## Screening crystals that contain lithium for a target maximum zone-centre phonon frequency without LO shift

Calculations with PET-OMat-S in UPET are used to identify which of 11 crystals that contain lithium has a maximum zone-centre phonon frequency without LO shift of 250 cm⁻¹, within 20 cm⁻¹. The candidates are treated one at a time.

Values of the mean nearest-neighbour distance, known from earlier calculations, are tabulated below for all candidates.

```
candidate            mean nearest-neighbour distance (Å)
Li2BeSnS4 (I-4)                                   2.2460
Li6NCl3 (I4/m)                                    2.0865
LiMgCdPd (F-43m)                                  2.8237
LiCo2O4 (Imma)                                    1.8803
LiHgSnSb2 (P-4m2)                                 2.9567
SrLi2 (cubic Laves)                               3.4339
Li2PdI6 (I4/mmm)                                  2.9607
Li3Mg (P6_3/mmc)                                  3.0418
LiLu4InS8 (F-43m)                                 2.5501
LiLaCdP2 (Pmmm)                                   2.6494
LiInB2C2 (P-3m1)                                  1.9416
```

Within crystals that contain lithium, earlier results show a lower maximum zone-centre phonon frequency without LO shift mostly accompanying a larger mean nearest-neighbour distance, which guides the selection.

A first calculation for LiLu4InS8 yields 325 cm⁻¹. Since the value is too high, a candidate with a larger mean nearest-neighbour distance follows, namely LiLaCdP2 with 2.6494 Å. The calculation gives 327 cm⁻¹. Contrary to expectation from the rule of thumb, the result for LiLaCdP2 moved away from the target. The mean nearest-neighbour distance is thus only a partial guide, and the search goes on. With the value too high, LiMgCdPd is chosen next for its larger mean nearest-neighbour distance of 2.8237 Å. Its result is 331 cm⁻¹. The result for LiMgCdPd does not follow the rule of thumb, as it moved away from the target. The mean nearest-neighbour distance is therefore not all that matters, and the search is continued. As the value exceeds the target, the next candidate is chosen with a larger mean nearest-neighbour distance. This is Li3Mg (3.0418 Å), which yields 323 cm⁻¹. This is too high, so a crystal with a larger mean nearest-neighbour distance is taken next: SrLi2, whose mean nearest-neighbour distance is 3.4339 Å. It gives 247 cm⁻¹. This identifies the crystal sought, after five runs.